Target: a minimum direct gap of 3.50 eV for Ga3AlN4 (P3m1), within 0.01 eV. Calculations with G0W0@PBE in VASP search over biaxial strain in the (10-10) plane. All crystal structures had first been relaxed with PBEsol. The search is limited to runs at -0.5, 0, +0.5 and +1 %.

A first calculation at 0 % yields 3.61 eV.
This is above the target. To find the direction, a second run follows at +0.5 %, giving 3.50 eV.
The result lies within tolerance, and the search is complete after two runs.